## Which of the crystals of three elements reaches a target shear modulus

Among 10 crystals of three elements, we look for a crystal whose shear modulus equals 8.5 GPa within 0.9 GPa. Each candidate is calculated in turn with PBE+D3(BJ) in VASP.

The table below lists the volume per atom of each candidate from earlier calculations.

| candidate | structure | volume per atom (Å³) |
|---|---|---|
| Bi2S2O | P4/nmm | 21.60 |
| TiPI | P3m1 | 22.86 |
| TiPtS4 | P2/m | 18.17 |
| Ti2Te3Se | P3m1 | 24.79 |
| AlGa3Sb4 | P-43m | 28.88 |
| CaCdI4 | C2/m | 37.48 |
| HfAsI | P3m1 | 27.26 |
| Cu2ICl | P4mm | 21.62 |
| Mg2ZnCl6 | C2/m | 21.78 |
| Ge2CO2 | I-4m2 | 12.16 |

We rely on earlier results for crystals of three elements, in which a larger volume per atom mostly accompanies a lower shear modulus, to select among the candidates. The search begins with AlGa3Sb4, which yields 30.2 GPa. Since the result is too high, the next candidate has a larger volume per atom. For CaCdI4 (37.48 Å³), we obtain 8.0 GPa. With this result, the search finds the crystal that matches the target of 8.5 GPa.